Target: bulk modulus of 55.4 GPa (tolerance 5.0 GPa). Candidates: 13 crystals that contain calcium. Method: SevenNet-0, SevenNet, one candidate per run. Earlier calculations give the following mean nearest-neighbour distance for each candidate.

```
candidate	structure	mean nearest-neighbour distance (Å)
CaTiO3	cubic perovskite	2.1055
Ca3GeO	Pm-3m	2.5659
Ca6GeSnO2	P4/mmm	2.5892
CaCdH2Cl2O2	P3m1	1.7697
Rb2SrCaBr6	P2_1/c	3.0643
CaZnFe4O8	R3m	2.0070
CaSnSO2	P4/mmm	2.3007
BaCaF4	R-3m	2.4565
Ca2VNiO6	P4/mmm	2.0174
Ca4BiSbO	Cmcm	2.7122
CaRuO3	Cmcm	2.0896
SrCaCr2O4	I4/mmm	2.1754
CaMgRh4O8	F-43m	2.0877
```

Trend used for selection, valid for crystals that contain calcium: a larger mean nearest-neighbour distance usually goes with a lower bulk modulus, according to earlier results.

SrCaCr2O4 is calculated first. Result: 92.0 GPa.

Since the value is above the target, BaCaF4 is chosen for its larger mean nearest-neighbour distance (2.4565 Å). Result: 61.8 GPa.

Linear estimate from the last two results: mean nearest-neighbour distance ≈ 2.5161 Å. Nearest remaining candidate: Ca3GeO (2.5659 Å), result 58.3 GPa.

The crystal sought has been found, after three runs.